**Finding the thickness of a film with (100) faces that gives NiSi (Pmmn) its wanted work function**

Which thickness of a film with (100) faces gives NiSi (Pmmn) a work function of 4.877 eV, within 0.009 eV, is the question here, and calculations with PBE in VASP 6.6.1 settle it. Before these calculations, the crystal structures had been relaxed with PBEsol. Runs are available at 5.9, 7.4, 8.9 and 10.4 Å and at no other settings.

The first run, at 10.4 Å, gives 4.663 eV. The initial run, at the extreme setting, undershoots. Since nothing lies further out, the search continues inward with 7.4 Å, which returns 4.858 eV. The direction is right, but the step falls short. At 5.9 Å, further along, we obtain 4.881 eV. With this result inside the tolerance, the search concludes.